**TiSi6C7 (R3m): finding the right strain along [0001] under uniaxial stress for a target effective electron mass**

At which strain along [0001] under uniaxial stress does the effective electron mass of TiSi6C7 (R3m) come to 0.983 mₑ, give or take 0.007 mₑ? We answer this with rSCAN runs in VASP. The structures used here were relaxed with PBEsol first. The available settings are limited to -1.5, -0.75, 0, +0.75 and +1.5 %, and the answer must be sought among these.

Starting point −0.75 %, result 0.945 mₑ. That falls short, but one run isn't enough to pick a direction. At +0.75 % we get 1.013 mₑ.

The linear estimate says about +0.09 %. We ran the nearest available setting, 0 %, and got 0.981 mₑ. This falls within the tolerance of the target, and the search ends after three runs.